The mean nearest-neighbour distance of AgCl (wurtzite) depends on the thickness of a film with (10-10) faces. We look for the thickness of a film with (10-10) faces that gives 2.4526 Å, within 0.0020 Å. For this we run PBEsol calculations in VASP 6.6.1. The calculations can be done only at 3.6, 7.3, 10.9 and 14.6 Å.

The first run is at 7.3 Å. It gives 2.4778 Å. This value is too high. One run does not show which way to go. So we make a second run at 10.9 Å. It gives 2.4872 Å.

The result moved away from the target. We therefore try 3.6 Å, in the other direction. The result is 2.4530 Å. The search ends here. At 3.6 Å the value is 2.4530 Å, which meets the target of 2.4526 Å. It took three runs.